# Search over biaxial strain in the (100) plane for a given minimum direct gap of NaCuO (I4/mmm)

The runs below seek the biaxial strain in the (100) plane at which NaCuO (I4/mmm) has a minimum direct gap of 1.34 eV, within 0.01 eV. All of them were carried out with PBE in VASP. Because runs are possible only at -4.5, -3, -1.5 and 0 %, any setting outside this list lies beyond what the data set can address.

The search begins at 0 %, where the result is 1.39 eV. The search began at one end of the settings, where the result turned out too high. Only one direction was left open after that, and the following run, at -1.5 %, gave 1.36 eV.

According to a linear estimate based on the last two runs, the target is reached at about -2.5 %. The nearest available setting is -3 %, where the result is 1.33 eV. With this the search was complete, since the result is within the tolerance.